# Setting the share of Ge replaced by Si to match a wanted formation energy for K3AuGe4 (Pmmn)

At what share of Ge replaced by Si does K3AuGe4 (Pmmn) reach a formation energy of -0.2101 eV/atom, to within 0.0050 eV/atom? To find out, we run r2SCAN calculations in GPAW at several settings. Only the following settings are available for runs: 0, 37.5, 62.5, 75 and 100 %.

We start at 75 % and get -0.2292 eV/atom.

This is too low. To find out which way the value moves, we make a second run at 37.5 % and get -0.2669 eV/atom.

From the last two runs, a linear estimate lands at about 94 %. The closest setting we have is 100 %. There the value is -0.2067 eV/atom.

This is within the tolerance of the target, so the search stops here.